# Search among crystals that contain aluminium for a target maximum zone-centre phonon frequency without LO shift

Among 11 crystals that contain aluminium, one with a maximum zone-centre phonon frequency without LO shift of 668 cm⁻¹ is sought. The tolerance is 10 cm⁻¹. Candidates are calculated one after another with r2SCAN in VASP 6.6.1. For each candidate, the volume per atom is already known from previous calculations. The table collects these values.

```
candidate           volume per atom (Å³)
Al3InAs4 (I-42m)                    24.1
AlGaO3 (R3c)                         9.1
YAl2N3 (Immm)                       10.6
VAl (Cmmm)                          14.0
Al2InAs3 (I-4m2)                    24.6
AlGa3Sb2P2 (Amm2)                   24.4
TaAlCo2 (P4/mmm)                    12.6
AlC (P6_3/mmc)                      11.3
AlFe3 (Cu3Au type)                  12.1
VAlO4 (Cmcm)                        10.8
Al4GaAsP4 (R3m)                     20.9
```

Among crystals that contain aluminium, a larger volume per atom mostly goes with a lower maximum zone-centre phonon frequency without LO shift. The search uses this to pick candidates. The search starts with AlFe3. The result is 368 cm⁻¹. This result is too low. A crystal with a smaller volume per atom is therefore next. This is AlGaO3, with a volume per atom of 9.1 Å³. It gives 731 cm⁻¹. A linear estimate from the last two results gives a volume per atom of about 9.6 Å³. The closest remaining candidate is YAl2N3, with 10.6 Å³. Its result is 671 cm⁻¹. The result matches the target of 668 cm⁻¹ within the tolerance. The search ends with this crystal.